The task is to find the share of Cl replaced by Br at which TiCl2F2 (Cmmm) has a lattice parameter b of 15.09 Å, within 0.05 Å. Each trial is an r2SCAN+D3(BJ)-ATM calculation in the unnamed plane-wave code. We are restricted to the settings 0, 33.3, 66.7, 83.3 and 100 %, since runs are possible at these and at no others.

We begin at 100 % and obtain 16.15 Å.

The opening run, at an extreme setting, gave too high a value. That leaves settings on a single side. Next is 66.7 %, with a result of 15.85 Å.

The direction was correct but the distance too small, so 33.3 % comes next, giving 15.50 Å.

We moved in the right direction but fell short, and the next run is therefore at 0 %. It yields 15.11 Å.

This is within the tolerance, so the search stops here.